We searched 10 crystals of three elements for a maximum zone-centre phonon frequency without LO shift of 338 cm⁻¹ (within 10 cm⁻¹). The maximum zone-centre phonon frequency without LO shift of each candidate was computed in turn with PET-OMAD-S in UPET 0.3.1. The following table collects the mean nearest-neighbour distance for each candidate, as obtained in earlier calculations.

| candidate | mean nearest-neighbour distance (Å) |
|---|---|
| AlCu2Ru (Heusler) | 2.530 |
| Sn2TeSe (R-3m) | 3.025 |
| V2WGe6 (C222) | 2.581 |
| Be4Te3Se (P-4m2) | 2.366 |
| LiInTe2 (I-42d) | 2.743 |
| ZrBeSi (P6_3/mmc) | 2.361 |
| SrZrO3 (cubic perovskite) | 2.235 |
| HfW3Si4 (Pmm2) | 2.523 |
| BaWO3 (cubic perovskite) | 2.181 |
| TiVSi4 (F222) | 2.486 |

Among crystals of three elements, a larger mean nearest-neighbour distance has mostly gone together with a lower maximum zone-centre phonon frequency without LO shift in earlier results. This trend guides which candidate we try next.

For HfW3Si4, the first candidate, we obtain 443 cm⁻¹.

Being above the target, this calls for a candidate with a larger mean nearest-neighbour distance. LiInTe2, at 2.743 Å, gives 331 cm⁻¹.

This meets the target of 338 cm⁻¹ within the tolerance, so the search ends with this crystal.